A search over the strain along [100] under uniaxial stress for a target volume per atom of ZnAuP3 (C2/m)

This search targets a volume per atom of 17.82 Å³ (within 0.02 Å³) for ZnAuP3 (C2/m) by varying the strain along [100] under uniaxial stress. All runs use PBEsol in VASP. The settings available to me were -3, -1.5, 0, +1.5 and +3 %, and I have no results in between.

I start at +1.5 % and obtain 18.05 Å³.

At this point my result was too high. It is known that stretching a crystal usually gives it more volume, so the next setting I chose was 0 %, and it yielded 17.93 Å³.

Drawing a straight line through the two most recent results, I place the target at about -1.4 %. The calculation at -1.5 %, the closest setting available, yields 17.82 Å³.

This matches the target of 17.82 Å³ within the tolerance, so I stopped the search after three runs.